## Screening crystals of three elements for a given bulk modulus

The task is to find, among 10 crystals of three elements, one with a bulk modulus within 9.0 GPa of 265.5 GPa. Each candidate requires a separate PET-MAD-S 1.6 calculation in UPET.

Known mean nearest-neighbour distance of the candidates (earlier calculations):

| candidate | structure | mean nearest-neighbour distance (Å) |
|---|---|---|
| VMo2N3 | R32 | 2.132 |
| GeSn3C2 | P3m1 | 2.259 |
| Tl4Br3Cl | Cmmm | 3.406 |
| ZnCd4Te5 | R3m | 2.778 |
| La5SbN4 | C2/m | 2.558 |
| Nb4CN3 | Pmn2_1 | 2.201 |
| TiTaAl6 | P-6m2 | 2.720 |
| ThVB4 | Cmmm | 2.019 |
| LaTeF | P4/nmm | 2.854 |
| GeSn2C | P-4m2 | 2.349 |

Rule from earlier results, limited to crystals of three elements: a larger mean nearest-neighbour distance mostly goes with a lower bulk modulus. This rule guides the choice.

The first candidate is LaTeF, with a bulk modulus of 70.6 GPa. Since the value lies below the target, VMo2N3 is chosen for its smaller mean nearest-neighbour distance of 2.132 Å. It yields 266.6 GPa. This is the crystal sought. The search is complete after two runs.